The task is to find the pressure at which CdPbS2 (I4/mcm) has a lattice parameter c of 6.817 Å, within 0.009 Å. The runs use PBE in the unnamed code. Runs can be done only at 0, 1.5, 3, 4.5 and 6 GPa.

A first calculation at 1.5 GPa yields 6.860 Å. Next step: 3 GPa, chosen because the value is too high and pressure usually shortens the lattice parameters. This run gives 6.814 Å.

The search therefore ends here, after two runs, with a result close enough to 6.817 Å. For exactly 6.817 Å, interpolation between the runs suggests about 2.90 GPa.